Which of 14 crystals of space group P-4m2 has a minimum direct gap of 4.29 eV, within 0.20 eV? The minimum direct gap is calculated for one candidate at a time, with mBJ in VASP 6.6.1. Structure relaxation was done separately, with PBEsol. The table lists the known mean atomic mass of each candidate:

```
candidate      mean atomic mass (u)
Zr2HfTiO8                     44.73
Cd4Te3Se                     113.93
Al2AsP                        39.96
AlBAs2                        46.91
Li4Zr2SiGeO10                 26.16
Zn2SeS                        60.45
TaAlO4                        45.32
Li4Ti2SiGeO10                 21.34
Li4Hf2SiGeO10                 35.86
ScInN2                        46.95
GaAlSb2                       85.06
Zr3HfO8                       48.35
Ba2Na2H3F3                    38.07
Ga2SbAs                       84.03
```

The choice is guided by earlier results. In crystals of space group P-4m2, a higher mean atomic mass mostly comes with a smaller minimum direct gap.

We start with GaAlSb2. The result is 1.21 eV.

This falls short. A lower mean atomic mass should help, so TaAlO4 is tried. Its mean atomic mass is 45.32 u, its result 4.38 eV.

That is close enough to 4.29 eV. The search ends after two runs.